# Crystals of space group P3m1 that contain silicon: looking for a suitable elastic constant C13

Here is the search for an elastic constant C13 of 160.35 GPa, within 4.00 GPa, among 11 crystals of space group P3m1 that contain silicon. The elastic constant C13 was calculated for one candidate at a time, with SevenNet-0 in SevenNet 0.13.0.

The table below gives the formation energy for each candidate, taken from earlier calculations.

| candidate | formation energy (eV/atom) |
|---|---|
| Si3GeSn2C4 | 0.25 |
| Co3NiSiSn | −0.20 |
| ZrSi5Ge3C3 | 0.09 |
| CoNiPtSi6 | −0.44 |
| Ti2Cr2SiC3 | −0.47 |
| Co3Pt2Si3Ge2 | −0.08 |
| Ti3Ta3Si2C4 | −0.78 |
| ZrSi2C3 | −0.14 |
| Si7PbC8 | 0.05 |
| WSiC2 | 0.09 |
| CoNiIrSi6 | −0.45 |

Within crystals of space group P3m1 that contain silicon, earlier results point to a lower elastic constant C13 for those with a higher formation energy in most cases, so I used that as a guide.

1. The first candidate was Si7PbC8, with an elastic constant C13 of 88.05 GPa.
2. Being below the target, this pointed towards a lower formation energy, so I took Ti2Cr2SiC3 next, with a formation energy of −0.47 eV/atom, and got 182.92 GPa.
3. A linear estimate from the last two points suggests a formation energy of roughly −0.35 eV/atom. The closest remaining candidate is CoNiPtSi6 at −0.44 eV/atom, which gave 153.73 GPa.
4. Since the result is below the target, I picked CoNiIrSi6, whose formation energy is lower, at −0.45 eV/atom. It came out at 160.70 GPa.

This crystal fits the target, so no further candidates needed checking.